Picking a crystal by Debye temperature from among crystals of two elements

Among 11 crystals of two elements, we are looking for one with a Debye temperature of 492.96 K, within 20.00 K. We compute the Debye temperature for one crystal after another, using PBEsol in VASP 6.6.1. Each candidate's mean nearest-neighbour distance is already known from earlier calculations, and the table collects them:

```
candidate,mean nearest-neighbour distance (Å)
WMo (P4/nmm),2.72
Mg2Pd (antifluorite),2.71
Si5Ge3 (P-4m2),2.38
PdBi2 (I4/mmm),2.95
CoPd3 (Cu3Au type),2.69
TcSi (P2_13),2.38
TaCu (P4/mmm),2.73
YAl2 (cubic Laves),2.92
TaB2 (P6_3/mmc),1.95
PtBi2 (I4/mmm),2.96
NiP2 (Pa-3),2.21
```

To choose the next candidate, we lean on earlier results for crystals of two elements, which show that those with a larger mean nearest-neighbour distance mostly have a lower Debye temperature.

We begin with TaB2. The calculation gives 704.98 K.

The result exceeds the target. The next choice, Si5Ge3, has a larger mean nearest-neighbour distance of 2.38 Å and gives 485.31 K.

This is the crystal we were looking for, so the search ends here.